A target transverse speed of sound among crystals that contain indium

The search covers 11 crystals that contain indium. For each candidate, MACE calculates the transverse speed of sound with MACE-MPA-0. The target is 2.014 km/s, with a tolerance of 0.040 km/s.

The following table lists the mean nearest-neighbour distance of each candidate. These values come from earlier calculations.

| candidate | structure | mean nearest-neighbour distance (Å) |
|---|---|---|
| GaIn2SbAs2 | I-4m2 | 2.64 |
| InAu2BiO4 | P-3m1 | 2.12 |
| Mg2GaIn2Hg | Pm | 2.97 |
| Ga3InSbP3 | R3m | 2.47 |
| In2BAsP2 | Imm2 | 2.22 |
| YTaNbInO8 | P2 | 1.99 |
| AlGa2InSb4 | Cm | 2.70 |
| Sc3GaIn2N6 | Cm | 2.07 |
| GaInSb2 | C222 | 2.93 |
| AlGaIn2Sb3As | Amm2 | 2.66 |
| GaIn2BiSb2 | Imm2 | 2.80 |

For crystals that contain indium, earlier results show a trend. Where the mean nearest-neighbour distance is larger, the transverse speed of sound is mostly lower. The choice of candidates follows this trend.

The search starts with GaIn2BiSb2. The result is 1.666 km/s. The result lies below the target. The search moves to a smaller mean nearest-neighbour distance. The next candidate is GaIn2SbAs2, with 2.64 Å. It yields 1.990 km/s. This crystal meets the tolerance. The search among candidates is complete.